Calculations with PET-OMat-S in UPET are made, candidate by candidate, to find which of 14 crystals with the cubic Laves structure reaches an elastic constant C11 of 140.54 GPa within 6.00 GPa.

Earlier calculations give the volume per atom of every candidate, as listed in the following table.

| candidate | volume per atom (Å³) |
|---|---|
| NbMo2 | 17.287 |
| Co2Mo | 11.975 |
| Cu2Ag | 13.962 |
| ZrZn2 | 16.956 |
| YPt2 | 18.927 |
| MnCo2 | 12.293 |
| HfCo2 | 13.459 |
| ZrAl2 | 17.751 |
| Au2Bi | 21.970 |
| NaNi2 | 14.074 |
| MgAg2 | 19.880 |
| HfFe2 | 13.962 |
| BaAl2 | 25.954 |
| NaCu2 | 15.672 |

The choice is guided by earlier results for crystals with the cubic Laves structure, in which a larger volume per atom mostly came with a lower elastic constant C11.

1. A value of 363.79 GPa is calculated for the first candidate, Co2Mo.
2. A larger volume per atom is sought because the last value is too high. The candidate Au2Bi (21.970 Å³) is taken and gives 134.94 GPa.

The crystal sought is thereby found, and no further candidates are examined.